Effective electron mass screening across crystals of four elements

Question: which of 10 crystals of four elements has an effective electron mass of 0.38 mₑ, within 0.03 mₑ? The effective electron mass is calculated with r2SCAN in VASP 6.6.1, one candidate at a time.

Earlier calculations give the following values of the band gap for the candidates.

| candidate | structure | band gap (eV) |
|---|---|---|
| Ba2SrTi3O9 | P-3m1 | 2.203 |
| Y3AlInN5 | Imm2 | 1.356 |
| La2ScAlS6 | P4/mmm | 1.375 |
| CuAgSb2Se4 | Pmn2_1 | 0.760 |
| Hf2SiGeO8 | Cmm2 | 3.451 |
| Ba3CaNb2O9 | P6_3/mmc | 3.680 |
| SiGeP2O | P2_1 | 1.500 |
| Ga4In4AsP7 | Pm | 1.310 |
| K4ZnHgCl8 | Pm | 3.537 |
| Al3InAg4Se8 | C2 | 1.333 |

Trend for crystals of four elements from earlier results: larger band gap, mostly larger effective electron mass. The search follows this trend.

The first candidate is Ga4In4AsP7. Its effective electron mass comes out as 0.09 mₑ. Too low. Moving to a larger band gap, SiGeP2O (1.500 eV) is calculated next and gives 0.43 mₑ. From the last two results, a linear estimate places the target at a band gap of about 1.472 eV. The candidate nearest to this is La2ScAlS6, with a band gap of 1.375 eV. It gives 0.47 mₑ. With La2ScAlS6 the result moved away from the target. The dependence on band gap is only approximate, and further candidates are tried. Since the result exceeds the target, the search turns to Al3InAg4Se8, whose band gap is smaller, at 1.333 eV. Its result is 0.15 mₑ. The result is too low. Y3AlInN5, with a larger band gap of 1.356 eV, follows and gives 0.36 mₑ. This meets the target within the tolerance, and the search among the crystals ends here.